A target density among crystals of space group P4/mmm

The task is to pick from 14 crystals of space group P4/mmm the one whose density is 8.6 g/cm³, to within 0.3 g/cm³. Each candidate in turn is calculated with r2SCAN+D3(BJ), using VASP 6.6.1. As a guide, here is the known mean atomic mass of every candidate.

| candidate | mean atomic mass (u) |
|---|---|
| PbP | 119.09 |
| K2CaH2Br2 | 40.01 |
| InAuO2 | 85.95 |
| GaInTe2 | 109.94 |
| CsLaPb2O6 | 78.22 |
| SrCaH4 | 21.96 |
| AlAuO2 | 63.99 |
| CsLaGe2O6 | 51.31 |
| Li2MgCuF6 | 21.57 |
| TeSe3 | 91.13 |
| GaAuO2 | 74.67 |
| Li2MgHgF6 | 35.28 |
| CsPbBrCl2 | 98.18 |
| HgGeF6 | 48.40 |

Earlier results for crystals of space group P4/mmm link the two properties: a higher mean atomic mass usually means a higher density. We use this to choose.

The first calculation, for CsLaGe2O6, gives a density of 7.2 g/cm³.

The value is too low. Next comes GaAuO2, whose mean atomic mass is higher, at 74.67 u. It gives 9.5 g/cm³.

A straight line through the last two results puts the target at a mean atomic mass of about 65.53 u. The closest remaining candidate is AlAuO2, at 63.99 u. It gives 8.6 g/cm³.

That matches the target of 8.6 g/cm³. The search ends here.